**Which of the aluminium-doped crystals has the wanted maximum gap near the Fermi level**

The task: among 10 aluminium-doped crystals, find a crystal with a maximum gap near the Fermi level of 2.84 eV, within 0.10 eV. VASP 6.6.1 with PBE calculates one candidate after another.

We know the distance to the site's neighbours of each candidate from earlier calculations, and the table shows these values.

```
candidate   crystal structure                      defect  mean distance to neighbours (Å)
Zn2SeS                  P-4m2  Al-doped, cell of 32 atoms                            2.319
ZnHgS2                     Cm  Al-doped, cell of 36 atoms                            2.340
Mg2Zn2TeS3               Amm2  Al-doped, cell of 32 atoms                            2.409
SnSe2O6                  Pa-3  Al-doped, cell of 36 atoms                            1.910
Mg2CdAsP                 P3m1  Al-doped, cell of 30 atoms                            2.486
Si5PbC6                  P3m1  Al-doped, cell of 36 atoms                            2.031
Ga2CdO4                spinel  Al-doped, cell of 28 atoms                            1.964
Si2N2O                 Cmc2_1  Al-doped, cell of 30 atoms                            1.824
ZnCdSeS                   R3m  Al-doped, cell of 28 atoms                            2.380
CaCdF4                   R-3m  Al-doped, cell of 24 atoms                            2.222
```

Earlier results for aluminium-doped crystals show that those with a larger distance to the site's neighbours mostly have a smaller maximum gap near the Fermi level, and this guides the choice of the next candidate. The first candidate, Al-doped Zn2SeS, gives 1.38 eV. Too low, so we pick a crystal with a smaller distance to the site's neighbours, namely Al-doped Si5PbC6 at 2.031 Å. It yields 0.56 eV. The value for Al-doped Si5PbC6 moves the wrong way. Clearly the distance to the site's neighbours is not all that counts. Since the value is too low, we choose Al-doped SnSe2O6, with a smaller distance to the site's neighbours of 1.910 Å. The calculation gives 2.90 eV. With this result, the search has found the crystal it needs.